For Sc2Ta2GaAs (F222), the biaxial strain in the (010) plane is varied until the density comes within 0.020 g/cm³ of 9.365 g/cm³, with each setting calculated in UPET 0.3.1 at the PET-MAD-S 1.6 level. Calculations can be performed only at -1.6, -0.8, 0, +0.8 and +1.6 %.

Starting at 0 %, the first result is 9.241 g/cm³. The value obtained so far is too low. Since stretching a crystal usually lowers its density, the next run is made with −0.8 %, which gives 9.331 g/cm³. Moving on in the same direction, a run at −1.6 % is made, giving 9.420 g/cm³. The search is closed without a setting that meets the tolerance. For −1.6 % and −0.8 %, neighbouring settings, the results enclose the target of 9.365 g/cm³, but both miss it by more than allowed. −0.8 % gives the closer result, 9.331 g/cm³. From a linear fit through the two results, about −1.11 % is estimated for the target.